Matching a wanted work function among films with (010) faces that contain silicon

Which of 11 films with (010) faces that contain silicon has a work function of 3.586 eV, within 0.050 eV? To answer this, the candidates are calculated one at a time with PBEsol in the unnamed plane-wave code. Below, the mean nearest-neighbour distance of each candidate is given. All values stem from earlier calculations.

```
candidate,crystal structure,film,mean nearest-neighbour distance (Å)
Ti2PdSi2Ge(010),–,"9 Å, Pd at the surface",2.5370
CoPtSi2(010),Pmc2_1,17.7 Å,2.2813
TaWSi4(010),–,"8 Å, Si at the surface",2.5342
TiNi8Si2Ge(010),–,"10 Å, Ti at the surface",2.3043
Ba2SrSi6(010),C2/m,4.0 Å,2.6802
Co4SiGe3(010),Cm,9.1 Å,2.3022
TiTaSi4(010),Amm2,3.5 Å,2.4714
NiPt5SiGe3(010),Amm2,5.2 Å,2.4086
Ni2Pd3PtSi3(010),Amm2,21.1 Å,2.3436
Si2Ge3Pb(010),Imm2,12.2 Å,2.4647
W3Si4Ge2(010),C2/m,6.9 Å,2.5333
```

Among films with (010) faces that contain silicon, the mean nearest-neighbour distance and the work function mostly move in opposite directions. So a larger mean nearest-neighbour distance points to a smaller work function. This guides the next choice.

TaWSi4(010) is the first candidate. Its work function is 4.295 eV.

The value is too high. So the search moves to a larger mean nearest-neighbour distance. The next candidate is Ba2SrSi6(010) (2.6802 Å), which gives 3.594 eV.

So this crystal meets the target of 3.586 eV. The search stops.